Finding the share of Rb replaced by Cs that gives RbF (rock salt) a chosen mean nearest-neighbour distance

For RbF (rock salt), the share of Rb replaced by Cs is sought at which the mean nearest-neighbour distance comes to 2.8593 Å (within 0.0080 Å). The runs use PBEsol in Quantum ESPRESSO. The accessible settings are limited to 0, 25, 50, 75 and 100 %.

Starting at 0 %, the result is 2.8045 Å.

With the first run at the edge of the range already too low, the remaining candidates all lie on one side. The next is 50 %, with 2.8959 Å.

A linear estimate from the last two runs gives about 30 %. The next run uses the nearest setting, 25 %, and gives 2.8547 Å.

This matches the target of 2.8593 Å within the tolerance, so the search ends after three runs.